**Crystals of space group P31m: picking a crystal by its elastic constant C13**

The search covers 11 crystals of space group P31m. The goal is an elastic constant C13 of 97.4 GPa within 3.0 GPa, calculated for each candidate in turn with PBEsol in the unnamed code.

Previous calculations supply the mean nearest-neighbour distance of all candidates, listed below.

| candidate | mean nearest-neighbour distance (Å) |
|---|---|
| Cd5HgSeS5 | 2.53 |
| Si2GeSn | 2.43 |
| NbV5C3 | 2.01 |
| GaIn5As6 | 2.56 |
| Be5CdTe6 | 2.45 |
| Si3Ge6SnPb2 | 2.51 |
| Ti5NbC3 | 2.11 |
| MgCd5SeS5 | 2.50 |
| GaIn5N6 | 2.07 |
| ScIn5N6 | 2.13 |
| ZnCd5SeS5 | 2.45 |

For crystals of space group P31m, previous calculations show that mean nearest-neighbour distance and elastic constant C13 mostly move in opposite directions. A larger mean nearest-neighbour distance thus points to a lower elastic constant C13, and we choose accordingly.

You start with MgCd5SeS5, which gives 43.2 GPa.

The value is too low. Next is ScIn5N6, whose mean nearest-neighbour distance of 2.13 Å is smaller, and the result is 97.1 GPa.

The value is close enough to 97.4 GPa, so this crystal is the answer.